Setting the strain normal to the plane of Cd2TeSe (R-3m) through the choice of biaxial strain in the (0001) plane

At which biaxial strain in the (0001) plane does the strain normal to the plane of Cd2TeSe (R-3m) reach 2.2 %, within 0.2 %? PET-MAD-S 1.6 calculations in UPET answer this. Calculations are limited to the settings -2.4, -1.2, +1.2 and +2.4 %.

At −1.2 %, the first result is 1.0 %.

The current result is too low. Because a crystal that is stretched in a plane usually gets thinner across it, the step goes to −2.4 %. It gives 2.1 %. The result is close enough to 2.2 %, and the search ends here.